Which of 11 crystals of space group P3m1 that contain sulfur has a minimum direct gap of 2.45 eV, within 0.09 eV? To answer this, I calculated the minimum direct gap of one candidate after another with HSE06@PBE in GPAW 26.7.0. All calculations used structures that had previously been relaxed with r2SCAN. The table below gives the known mean atomic mass for every candidate.

```
candidate	mean atomic mass (u)
Mg3CdTeS3	51.1
MgCd7Se2S6	72.6
Cd4SeS3	78.1
Zn8Se3S5	57.5
Zn3Cd3TeS5	68.4
Zn2TeS	72.6
Zn4CdS5	53.4
ZnS	48.7
Zn2BeS3	39.3
Mg2Zn3HgS6	53.1
Zn6TeSe3S2	68.4
```

Earlier results for crystals of space group P3m1 that contain sulfur show that those with a higher mean atomic mass mostly have a smaller minimum direct gap. I used this to guide the choice of the next candidate.

Starting with Cd4SeS3, I obtain 1.62 eV. The value is below the target. Moving to a lower mean atomic mass, I calculated Zn3Cd3TeS5, whose mean atomic mass is 68.4 u, and found 1.01 eV. The result of Zn3Cd3TeS5 departs from the expected trend and moves away from the target, so more than the mean atomic mass is involved. The search went on. To raise the result, I turned to ZnS, which has a lower mean atomic mass of 48.7 u. Its result is 3.33 eV. From a linear estimate based on the last two results, the target corresponds to a mean atomic mass near 56.2 u. The closest remaining candidate is Zn8Se3S5, with 57.5 u. Its result is 2.50 eV. The search therefore ends here, with this crystal as the one sought.